The aim was to find the biaxial strain in the (0001) plane for which WMoS4 (P-6m2) has a minimum direct gap of 1.631 eV, to a tolerance of 0.040 eV. Calculations were carried out with PBEsol in FLEUR. Structural relaxation had been performed separately, using PBE+D3(BJ), before the properties were calculated. Runs are available at -3, -1.5, 0, +1.5 and +3 % and at no other settings.

We began at 0 %, which yielded 1.549 eV.

The value is too low, and one point alone does not indicate the direction of the trend. A second run at −3 % gave 1.932 eV.

Since the target falls between the values obtained at −3 % and 0 %, we chose −1.5 %, which lies between them, and obtained 1.734 eV.

No setting met the tolerance. The target of 1.631 eV lies between the results for −1.5 % and 0 %, which are neighbouring settings, but neither result is close enough. The nearer of the two is 0 %, with 1.549 eV, and linear interpolation between them places the target at about −0.7 %.